**Locating a target substitution energy within indium-doped crystals**

SevenNet-0 calculations in SevenNet are used to identify, among 15 indium-doped crystals, a crystal whose substitution energy equals 3.6 eV within 0.1 eV. One candidate is calculated at a time.

Below, the candidates are given with the change in volume per atom known from earlier calculations.

```
candidate  crystal structure                                                              defect  change in volume (%)
Sn3PbTe4                Cmmm                                          In-doped, cell of 32 atoms                  -0.2
Mg2Hf3O8              P6_3mc                                          In-doped, cell of 26 atoms                   4.1
Si2Sn                  I-4m2                                          In-doped, cell of 30 atoms                   0.2
Mg6AlSn                P-6m2                                          In-doped, cell of 24 atoms                   0.8
Tl                       hcp  In-doped, −1% biaxial strain in the (0001) plane, cell of 36 atoms                  -0.3
AlGaAsP                 P3m1                                          In-doped, cell of 32 atoms                   1.4
GaAlSb2                   Pm                                          In-doped, cell of 24 atoms                   1.6
Si3Ge3N8                 P-6                                          In-doped, cell of 28 atoms                   3.8
Ba2SnO4                 Pbam                                          In-doped, cell of 28 atoms                   0.6
Co2NiSi6               P-3m1                                          In-doped, cell of 36 atoms                   1.9
Ir5Sn7                  I4mm                                          In-doped, cell of 36 atoms                  -0.1
ZnSiN2                Pna2_1                                          In-doped, cell of 32 atoms                   2.7
ScAl               CsCl type                                          In-doped, cell of 32 atoms                   1.1
ZnHgTeSe                 R3m                                          In-doped, cell of 28 atoms                   0.3
Al3Ga2                  C2/m                                          In-doped, cell of 30 atoms                   2.0
```

Among indium-doped crystals, a higher substitution energy has mostly been found together with a larger change in volume per atom in earlier work. The selection is guided accordingly. The search begins with In-doped ZnSiN2, for which a substitution energy of 1.5 eV is calculated. The value falls short of the target, so a candidate with a larger change in volume per atom is chosen. For In-doped Mg2Hf3O8 (4.1 %), 3.6 eV is obtained. The target of 3.6 eV is thus met by this crystal, and no further candidates were examined.